Which strain along [001] under uniaxial stress brings the mean nearest-neighbour distance of AlP (zinc blende) to 2.404 Å, within 0.001 Å? Calculations with GFN1-xTB in tblite can answer this. No settings other than -1.5, 0, +1.5 and +3 % can be used for the runs.

At 0 %, the calculation gives 2.408 Å.

Because stretching a crystal usually moves its atoms apart, and the current value is too high, the appropriate next step is -1.5 %. The run there gives 2.404 Å.

This meets the target within the tolerance. The search is complete after two runs.